**Matching a target effective electron mass among crystals that contain oxygen**

Calculations with LDA in GPAW were made for one candidate after another, to find among 10 crystals that contain oxygen one with an effective electron mass of 0.475 mₑ within 0.040 mₑ. The following table gives the minimum direct gap of the candidates, as found in earlier calculations.

| candidate | structure | minimum direct gap (eV) |
|---|---|---|
| HfGeO3 | R3m | 3.6 |
| TiSnPb2O6 | I4/m | 2.3 |
| Ba2TaBiO6 | R-3 | 2.4 |
| SiO2 | P6_222 | 5.7 |
| Mg2TiGeO6 | R3 | 3.4 |
| CdSnO3 | C2/m | 0.5 |
| RbKPb2O3 | R-3m | 1.4 |
| CaHfO2F2 | R3m | 5.5 |
| TiO2 | Fd-3m | 3.4 |
| Hf3SnO8 | P3m1 | 3.9 |

Since earlier results for crystals that contain oxygen had mostly paired a larger minimum direct gap with a larger effective electron mass, this relation was used to pick the next candidate.

First, Hf3SnO8 was calculated, giving 1.084 mₑ.

This was too high, so a crystal with a smaller minimum direct gap came next: Mg2TiGeO6, with 3.4 eV. It gave 1.363 mₑ.

With Mg2TiGeO6, the result went the wrong way despite the rule of thumb, which showed that the minimum direct gap alone did not settle the matter. The search was continued. A result that high called for a smaller minimum direct gap. The next candidate, TiSnPb2O6, with a minimum direct gap of 2.3 eV, gave 0.315 mₑ.

Following a straight line through the two latest results, the target lay at a minimum direct gap of about 2.5 eV. Ba2TaBiO6, at 2.4 eV, was the nearest of those left and gave 0.484 mₑ.

With this result, the crystal that had been sought was found after four runs.